I want to know at what biaxial strain in the (001) plane the electronic permittivity of MgGeN2 (Pna2_1) comes to 4.944, within 0.004, and I determine this from PBE calculations run in VASP 6.6.1. My runs are limited to -2.25, -1.5, -0.75 and 0 %.

The first run, at 0 %, gives 5.032. The first run was at the end of the setting range, and its value was too high. With only one direction left, I moved to -0.75 %, which gave 4.997. The direction was right, but the step was too short. The next run is at -1.5 %, with 4.968. A linear estimate from the last two points puts the target near -2.12 %. I ran the closest setting, -2.25 %, and got 4.943. This value is acceptable, and I stopped the search.

The table below lists every run described above, in the order I made them.

```
strain (%)	electronic relative permittivity
0	5.032
-0.75	4.997
-1.5	4.968
-2.25	4.943
```